Searching crystals of space group P-4m2 for a target transverse speed of sound

We search 10 crystals of space group P-4m2 for a transverse speed of sound of 4.92 km/s, with a tolerance of 0.10 km/s. Candidates are calculated one by one using PBE+D3(BJ) in CP2K. For each candidate the mean nearest-neighbour distance is already known from previous calculations, as shown below.

| candidate | mean nearest-neighbour distance (Å) |
|---|---|
| InAlN2 | 1.9817 |
| CdSnAs2 | 2.6419 |
| Al2PN | 2.0566 |
| Cd2TeSe | 2.7177 |
| GaAlN2 | 1.9099 |
| In2PN | 2.3139 |
| InBAs2 | 2.2832 |
| CdHgTeS | 2.6474 |
| Cd6SeS5 | 2.5551 |
| GeSn2C | 2.3767 |

Within crystals of space group P-4m2, earlier results show that the transverse speed of sound is mostly lower when the mean nearest-neighbour distance is larger. Candidates are chosen with this in mind.

The search begins with Al2PN, which gives 4.79 km/s.

Since the value is below the target, the next choice is InAlN2, whose mean nearest-neighbour distance is smaller at 1.9817 Å. The result is 3.80 km/s.

With InAlN2 the result got worse, contrary to the rule of thumb. This shows that the mean nearest-neighbour distance is only a rough guide. We continue. Since the value is below the target, the next choice is GaAlN2, whose mean nearest-neighbour distance is smaller at 1.9099 Å. The result is 4.87 km/s.

This crystal meets the target of 4.92 km/s, and the search stops here.